I ask at which strain along [001] under uniaxial stress the uniaxial stress of YScAlInN4 (Cm) reaches 2.19 GPa, within 0.30 GPa, and answer it with r2SCAN calculations in VASP. For this question I am restricted to runs at -2.4, -1.2, +1.2 and +2.4 %.

The run at +2.4 % comes first and gives 3.17 GPa.

With the value too high at this point, I use the fact that more stretching needs more tensile stress. Accordingly I run +1.2 % next, which gives 1.60 GPa.

Since the settings +1.2 % and +2.4 % are adjacent and bracket 2.19 GPa without either coming within the tolerance, no setting satisfies the target. I take +1.2 %, with 1.60 GPa, as the closest result. Linear interpolation between the two suggests about +1.7 %.